At what strain along [11-20] under uniaxial stress does the Fermi velocity of Zn (hcp) come to 12.5 ×10⁵ m/s (within 0.1 ×10⁵ m/s)? To find out, we ran PBE calculations in FLEUR. All geometries were relaxed with PBEsol beforehand. The available settings are 0, +1.2, +2.4 and +3.6 %, and no others can be run.

Our first run is at 0 %, with a result of 13.7 ×10⁵ m/s. With the first run at one end of the range and its value too high, the remaining choices all lie on one side. Running +1.2 % gives 13.3 ×10⁵ m/s. A linear estimate based on the last two runs lands at about +3.6 %. The run at the nearest setting, +3.6 %, gives 12.5 ×10⁵ m/s. That lands within the tolerance, so we are done after three runs.